Here the aim was a volume per atom of 24.47 Å³, within 0.80 Å³, among 10 crystals that contain iodine. Each candidate was calculated in turn at the PET-MAD-S 1.6 level in UPET 0.3.1. Already known for all candidates, the mean atomic mass is shown below.

```
candidate	mean atomic mass (u)
Ni2PI (Cm)	68.81
Rb2SnI4BrCl (I4mm)	101.40
Li2CuTeS3I (Cm)	53.51
Zn4CI4 (I4/mmm)	86.79
Rb2SI3Br3 (R3m)	91.49
SrTl2PbI6 (C2/m)	146.50
CsTlICl (P4mm)	124.91
TaCu3As2I2 (Cmm2)	96.90
Bi4SeS3I4 (Pm)	126.56
Ag3SI (R3)	96.51
```

Guided by earlier results for crystals that contain iodine, candidates were chosen on the basis that a higher mean atomic mass mostly goes with a larger volume per atom among them. The first candidate, SrTl2PbI6, gives a volume per atom of 42.98 Å³. Being too high, the value calls for a lower mean atomic mass. For Ag3SI, with 96.51 u, the result is 23.95 Å³. At 23.95 Å³, Ag3SI satisfies the condition.